Runs with PBEsol in the unnamed plane-wave code are used to find a crystal with a minimum optical phonon frequency of 192.35 cm⁻¹, within 5.00 cm⁻¹. There are 12 crystals of space group R32 to choose from, and they are calculated one at a time.

The bulk modulus of each candidate is known from earlier calculations. The table lists these values.

| candidate | bulk modulus (GPa) |
|---|---|
| Ag5Sn | 108.27 |
| GaInS3 | 86.40 |
| IrRu5 | 356.59 |
| Si5Sn | 85.34 |
| AlFeO3 | 211.00 |
| Ti3Ta3Al2 | 150.22 |
| Al2Ru3Mo3 | 244.74 |
| W3P2C | 292.76 |
| Pd3Se2 | 108.31 |
| Nb3P2C | 215.16 |
| VW2N3 | 394.64 |
| TaMo2N3 | 370.51 |

For crystals of space group R32, earlier results link bulk modulus and minimum optical phonon frequency. A higher value of one mostly comes with a higher value of the other. The choice of candidates follows this.

The search starts with Pd3Se2. The result is 121.27 cm⁻¹. This is below the target. The next crystal is Al2Ru3Mo3, whose bulk modulus of 244.74 GPa is higher. It gives 98.10 cm⁻¹. For Al2Ru3Mo3, the value went the wrong way. The bulk modulus alone does not decide the outcome. The search continues. Since the result falls short of the target, the next candidate should have a higher bulk modulus. TaMo2N3 is chosen (370.51 GPa), and 191.61 cm⁻¹ is obtained. The tolerance is met. The search ends after three runs.